The lattice parameter a of Al2GaBN4 (P3m1) is to reach 2.979 Å, within 0.003 Å, by a suitable choice of pressure. Calculations with MACE-MPA-0 in MACE 0.3.16 find it. Only the settings 0, 3, 6, 9 and 12 GPa can be used for runs.

Start at 0 GPa: the result is 3.023 Å. Because pressure usually shortens the lattice parameters, a result that is too high calls for 3 GPa next. It gives 3.007 Å.

By a straight line through the last two runs, the target lies at about 8.2 GPa. Running 9 GPa, the closest available, yields 2.978 Å. This lies within the tolerance, so the search ends after three runs.

The following table summarizes every run described above, in order.

\begin{tabular}{lr}
\hline
pressure (GPa) & a (Å) \\
\hline
0 & 3.023 \\
3 & 3.007 \\
9 & 2.978 \\
\hline
\end{tabular}